Target: a mean nearest-neighbour distance of 1.872 Å for V5O9 (P-1), within 0.001 Å. Setting varied: biaxial strain in the (001) plane. Method: PBEsol in the unnamed plane-wave code. Values are available at 0, +0.8, +1.6 and +2.4 %. Other settings have no entries.

We start at +2.4 %. This gives 1.883 Å. The current value is too high. The next setting is +1.6 %, because stretching a crystal usually moves its atoms apart. The result is 1.879 Å.

A straight line through the last two runs reaches the target at about +0.20 %. The nearest available setting is 0 %. It gives 1.869 Å. Drawing a straight line through the last two results puts the target near +0.48 %. The closest setting we can use is +0.8 %. The result is 1.874 Å. No setting meets the target. 0 % and +0.8 % are neighbours, and the target of 1.872 Å lies between their results. Neither result is within the tolerance. The closest is +0.8 %, with 1.874 Å. A straight line between the two results reaches 1.872 Å at about +0.48 %.